Find, with MACE-MPA-0 in MACE, the biaxial strain in the (0001) plane that gives Si5Ge3 (P3m1) a density of 3.568 g/cm³ within 0.009 g/cm³. The search is restricted to the settings -3, -2, -1 and 0 %.

The first run, at 0 %, gives 3.448 g/cm³.

The value is too low. Since stretching a crystal usually lowers its density, the next setting is −1 %, which gives 3.506 g/cm³.

A linear estimate puts the target at about −2.1 %, so −2 % is next and gives 3.563 g/cm³.

The result is close enough to 3.568 g/cm³, so the search is complete after three runs.